### TiAl (P4/mmm): tuning the density through the pressure

For TiAl (P4/mmm), the density depends on the pressure. The aim is a density of 3.94 g/cm³, within 0.02 g/cm³. We calculate it with r2SCAN in the unnamed code. Runs are possible at -2, -1, 0, 0.9, 2.1, 4.5, 9, 15, 22.5 and 30 GPa, and at no other setting.

We begin at 0 GPa. The result is 3.87 g/cm³. The current value is too low. We recall that pressure raises the density. This points to 4.5 GPa as the next setting, and the calculation gives 4.01 g/cm³. On a linear estimate, the target lies at about 2.25 GPa. The nearest setting we can use is 2.1 GPa. There the value is 3.94 g/cm³. The target is reached at 2.1 GPa, with 3.94 g/cm³. In total, three runs were needed.